The search covers 10 crystals of space group R-3m. Target: a band gap of 1.246 eV, within 0.050 eV. Each run is one LDA calculation in Quantum ESPRESSO for one candidate. Geometry: relaxed with r2SCAN+rVV10 before the calculations shown here. We already have the mean atomic mass for all candidates. They are listed here.

| candidate | mean atomic mass (u) |
|---|---|
| GeBi2Te4 | 143.00 |
| AlS | 29.52 |
| In2GeTe4 | 116.10 |
| NiCl2 | 43.20 |
| BS | 21.44 |
| GaS | 50.89 |
| InS | 73.44 |
| SnSb2Te4 | 124.66 |
| Pb4Sb2Te2S5 | 114.45 |
| PbSb2Te4 | 137.30 |

We use a trend from earlier results. In crystals of space group R-3m, the band gap is mostly smaller when the mean atomic mass is higher.

For SnSb2Te4, the first candidate, the band gap is 0.206 eV.

Too low. We move to a lower mean atomic mass and pick NiCl2, whose mean atomic mass is 43.20 u. This gives 0.598 eV.

Since the result is too low, we choose a crystal with a lower mean atomic mass. This is BS, at 21.44 u. Its result is 1.800 eV.

A straight line through the last two results reaches the target at a mean atomic mass near 31.47 u. The closest candidate still left is AlS (29.52 u), which gives 1.261 eV.

This is the crystal we wanted. It took four runs.